At which strain along [001] under uniaxial stress does the uniaxial stress of Mg2SiGeO6 (Cm) reach -0.75 GPa, within 0.20 GPa? Calculations with r2SCAN in VASP 6.6.1 answer this. Calculations are available only at -1.5, -0.75, +0.75 and +1.5 %.

The search starts at +0.75 %, which gives 0.68 GPa. So far the result is too high, and more stretching needs more tensile stress. The search therefore continues with -1.5 %, giving -1.79 GPa. By a straight line through the last two points the target lies at about -0.55 %. The run at -0.75 %, nearest to it, gives -0.89 GPa. That is close enough to -0.75 GPa. The search needed three runs in all.